Aim of this series: pick out, from 13 crystals of space group Pm, a crystal with a formation energy of -0.330 eV/atom within 0.030 eV/atom, calculating one candidate at a time with PBE+D3(BJ) in VASP 6.6.1. Earlier calculations had given the mean nearest-neighbour distance for every candidate. These values are listed below.

| candidate | mean nearest-neighbour distance (Å) |
|---|---|
| Hf2Sn2Te5S3 | 2.686 |
| HfVSe3S | 2.480 |
| TiSn3S8 | 2.519 |
| NbW3Te4Se2S2 | 2.549 |
| Al4Te2SeS | 2.460 |
| Al2Ga2In4Se5S3 | 2.462 |
| ReTeSe | 2.577 |
| Sb4Se3S3 | 2.611 |
| CrMoS3O3 | 1.856 |
| ZrTiSeS5 | 2.337 |
| GaInS2 | 2.379 |
| W2Mo2Te5SeS2 | 2.568 |
| Sn4TeSe6S | 2.720 |

Previous results for crystals of space group Pm had shown that the formation energy was mostly higher where the mean nearest-neighbour distance was larger. This was used to pick candidates. A first calculation on CrMoS3O3 gave a formation energy of -1.002 eV/atom. Too low, so a crystal with a larger mean nearest-neighbour distance was taken next: ZrTiSeS5 (mean nearest-neighbour distance 2.337 Å). It gave -1.201 eV/atom. For ZrTiSeS5, the result moved away from the target, against the expected trend. The mean nearest-neighbour distance alone did not settle it. The search was continued. Since the value was too low, the next candidate needed a larger mean nearest-neighbour distance. Sn4TeSe6S, at 2.720 Å, was run and gave -0.333 eV/atom. The value fell within the tolerance, so the search ended with this crystal.